The task is to find the biaxial strain in the (0001) plane that brings the volume per atom of ZnCdO2 (P3m1) to 14.858 Å³ within 0.020 Å³. To this end, calculations were performed with PET-OMat-S in UPET 0.3.1. Runs are possible at 0, +0.75, +1.5 and +2.25 % and at no other settings.

The initial run was made at 0 % and produced 14.624 Å³. It is established that stretching a crystal usually gives it more volume. Given that the value so far is too low, the next setting to examine is +1.5 %, and its result is 14.866 Å³. This value agrees with the target of 14.858 Å³ within the tolerance, and the search ends here. Between the runs, an interpolation places the exact value of 14.858 Å³ at about +1.450 %.